Setting the Fermi velocity of CoCuAg2 (P-6m2) by biaxial strain in the (0001) plane

Sought here is the biaxial strain in the (0001) plane at which CoCuAg2 (P-6m2) attains a Fermi velocity of 4.456 ×10⁵ m/s, within 0.009 ×10⁵ m/s, as calculated with PBE in GPAW. Calculations can only be run at -0.5, 0, +0.5 and +1 %.

The search begins at 0 %, which gives 4.517 ×10⁵ m/s. With the value above the target and only one run so far, a second run at +0.5 % is needed. It yields 4.456 ×10⁵ m/s. That is close enough to 4.456 ×10⁵ m/s, so the search stops after two runs.